I want to find which of 10 crystals of space group P3m1 has a maximum zone-centre phonon frequency without LO shift of 358.82 cm⁻¹, within 10.00 cm⁻¹. I calculate the maximum zone-centre phonon frequency without LO shift one candidate at a time with SevenNet-0+D3(BJ) in SevenNet. Below is the volume per atom of each candidate, taken from earlier calculations.

```
candidate   volume per atom (Å³)
Zn2NCl                     17.05
MgZnCd2Se4                 26.47
In8TeSe4S3                 28.92
AlGa3In2N6                 12.66
In2TeSe                    32.37
YScInN3                    12.68
MgZnCd2S4                  22.98
MgZnCd2O4                  14.24
Ga4Te2SeS                  26.19
Ga3InTe4                   31.19
```

I rely on a trend seen in earlier results for crystals of space group P3m1: those with a larger volume per atom mostly have a lower maximum zone-centre phonon frequency without LO shift.

For In8TeSe4S3, the first candidate, I get 272.64 cm⁻¹.

The value falls short, so the next candidate is Ga4Te2SeS, with the smaller volume per atom of 26.19 Å³. I get 276.47 cm⁻¹.

That is too low, so I take a crystal with a smaller volume per atom: MgZnCd2S4, with 22.98 Å³. It gives 346.42 cm⁻¹.

To bring the value up I go to a smaller volume per atom: Zn2NCl at 17.05 Å³ gives 541.73 cm⁻¹.

After four runs, I have not found a suitable crystal. The results and the search rule place the wanted volume per atom between 17.05 Å³ and 22.98 Å³, and no remaining candidate lies there. MgZnCd2S4 came closest, with 346.42 cm⁻¹.